Matching a given minimum optical phonon frequency among crystals of space group I-4m2

The aim is to find which of 9 crystals of space group I-4m2 has a minimum optical phonon frequency of 40.4 cm⁻¹, within 2.0 cm⁻¹. The minimum optical phonon frequency is calculated for one candidate at a time with PET-OMat-S+D3(BJ) in UPET.

Known values of the mean atomic mass for all candidates are given in the table.

\begin{tabular}{lr}
\hline
candidate & mean atomic mass (u) \\
\hline
Zn2HgTe2Se & 110.92 \\
AlGa2SbAs2 & 73.01 \\
GaIn2As2P & 80.03 \\
Al2InAsP2 & 50.94 \\
Zn5Te3Se2 & 86.76 \\
Cd2HgS3 & 86.93 \\
ZnHg2S3 & 93.79 \\
Al2GaSbP2 & 51.23 \\
Hg5TeSe4 & 144.64 \\
\hline
\end{tabular}

Among crystals of space group I-4m2, earlier calculations indicate that those with a higher mean atomic mass generally have a lower minimum optical phonon frequency, and the selection was made on this basis.

The search begins with AlGa2SbAs2, which gives 56.6 cm⁻¹. Since the result is too high, ZnHg2S3 is chosen next for its higher mean atomic mass of 93.79 u. Its calculated value is 20.6 cm⁻¹. A straight line through the last two results puts the target at a mean atomic mass of about 82.36 u. Of the remaining candidates, GaIn2As2P comes nearest, with 80.03 u, and gives 52.7 cm⁻¹. By a straight line through the last two points, the target corresponds to a mean atomic mass of about 85.30 u. Zn5Te3Se2, with 86.76 u, is the closest of the remaining crystals and gives 40.9 cm⁻¹. This crystal is therefore the one sought.